# The band gap of Zn2SiO4 (I-42d) as a function of shear strain between [110] and [001]

For Zn2SiO4 (I-42d), which shear strain between [110] and [001] brings the band gap to 2.56 eV, give or take 0.01 eV? We find out by running PBE in VASP 6.6.1. In this set of calculations, runs are possible at 0, +2.25, +4.5 and +6.75 % and nowhere in between.

We start at 0 % and get 2.64 eV. We started at the edge of the range and landed too high. From here the search can only go one way, so we try +2.25 %. This gives 2.62 eV. Still short of the target, so we push on to +6.75 %, which gives 2.56 eV. The run at +6.75 % gives 2.56 eV, close enough to 2.56 eV, and we stop after three runs.